For Mg2ZnCdS4 (P3m1), the aim is to find the thickness of a film with (11-20) faces at which the minimum direct gap becomes 3.02 eV, within 0.03 eV. This was done with PBE, using GPAW. I should say that runs are possible at 4, 6, 8.1 and 10.1 Å and at nothing in between.

The first setting tried was 10.1 Å, and it gave 2.46 eV. The first run was at one end of the available settings, and its result came out too low. That leaves only the settings on one side, so the next run used 8.1 Å, which gives 2.59 eV. The result moved towards the target but didn't reach it, so I went on to 6 Å, which gave 2.64 eV. Since the last step helped but didn't go far enough, I continued to 4 Å. The result was 3.02 eV. This result is close enough to 3.02 eV, so no further runs are needed. The search took four runs in total.